## Identifying a crystal with a given effective electron mass among crystals that contain silicon

Which of 14 crystals that contain silicon has an effective electron mass of 2.0 mₑ, within 0.1 mₑ? The effective electron mass is calculated for one candidate at a time with PBE in CP2K. Earlier calculations provide the minimum direct gap for every candidate. These values are collected below.

\begin{tabular}{lrr}
\hline
candidate & structure & minimum direct gap (eV) \\
\hline
SiSn3O8 & R-3 & 0.7 \\
RbAlSiO4 & P6\_3 & 4.6 \\
SiPbB12 & P4/mmm & 0.4 \\
ZrSi2GeO8 & Pm & 1.5 \\
La2SiPbO6 & I4/m & 2.5 \\
Hf3Si3N8 & Pm & 2.2 \\
ZrSiSnO6 & P2 & 3.5 \\
Ti5SiN8 & R-3m & 0.6 \\
MgAu2SiS4 & Pmn2\_1 & 1.9 \\
LaScSi2O7 & C2 & 4.8 \\
Si3SnC4 & R3m & 2.1 \\
Cd2SiGeO6 & R3 & 1.9 \\
Li2Ga2SiGe3O12 & P1 & 3.1 \\
Au2SiS3 & Cc & 1.4 \\
\hline
\end{tabular}

Earlier results for crystals that contain silicon show a tendency for the effective electron mass to be larger when the minimum direct gap is larger. This is used to guide the selection.

A first calculation for Si3SnC4 yields 0.3 mₑ. The result lies below the target. Moving to a larger minimum direct gap, we calculate LaScSi2O7 (minimum direct gap 4.8 eV) and find 2.0 mₑ. No further crystals need to be examined, since this one meets the target within the tolerance.